Using PBEsol in VASP, we went through 14 crystals that contain magnesium one candidate at a time, looking for one with an electronic permittivity of 6.781, within 0.100.

The following table collects the minimum direct gap for each candidate, as obtained in earlier calculations.

| candidate | structure | minimum direct gap (eV) |
|---|---|---|
| MgSiN2 | Pna2_1 | 4.484 |
| Mg4Te2SeS | P-42m | 1.769 |
| MgCl2 | Pnnm | 4.826 |
| Mg2Cd2Te3Se | Fmm2 | 1.344 |
| MgCd5S6 | P31m | 1.422 |
| MgAlInO4 | R3m | 2.784 |
| MgZnHF3 | Cmcm | 5.161 |
| Mg4Se3S | P-6m2 | 2.174 |
| Mg3ZnO4 | Cmmm | 3.342 |
| MgTiN2 | I-42d | 2.705 |
| MgZnGeO4 | Imma | 1.880 |
| MgP2O6 | P4_2/mnm | 2.590 |
| MgGa2O4 | spinel | 3.264 |
| Mg6TeSO12 | R-3 | 2.977 |

Earlier results for crystals that contain magnesium show that those with a larger minimum direct gap mostly have a lower electronic permittivity, and we use this to guide the choice among them.

The search starts with MgZnGeO4, which gives 3.987. To bring the result up, we pick a crystal with a smaller minimum direct gap, namely Mg2Cd2Te3Se (1.344 eV), and obtain 6.785. The result falls within the tolerance, so this is the crystal the search was after.